The aim is to find the pressure that brings the mean nearest-neighbour distance of MoP (WC type) to 2.3961 Å within 0.0010 Å, using LDA calculations performed in Quantum ESPRESSO. The available runs are restricted to the settings 0, 2.5, 5 and 10 GPa.

Starting at 0 GPa, the calculation returns 2.4253 Å. It is known that pressure usually brings the atoms closer together. With the present value too high, the appropriate next setting is 2.5 GPa, and it gives 2.4176 Å. From the last two runs, a linear estimate puts the target at approximately 9.5 GPa. The next run is therefore at 10 GPa, the nearest setting available, and gives 2.3965 Å. With this result the target of 2.3961 Å is met within the tolerance, and the search ends.